### Setting the volume per atom of VAlFe2 (Heusler) by strain along [001] under uniaxial stress

Which strain along [001] under uniaxial stress gives VAlFe2 (Heusler) a volume per atom of 11.127 Å³? A deviation of up to 0.010 Å³ is accepted. The volume per atom is calculated with r2SCAN in the unnamed code. The choice of setting is limited to -4.5, -3, -1.5 and 0 %.

At 0 %, the result is 11.315 Å³. So far the result is too high. We know that stretching a crystal usually gives it more volume. That points to −1.5 %, which gives 11.220 Å³. A linear estimate from the last two points gives about −3.0 %. We run the closest available setting, −3 %, and get 11.125 Å³. The target is 11.127 Å³, and this result lies within the tolerance. We stop here.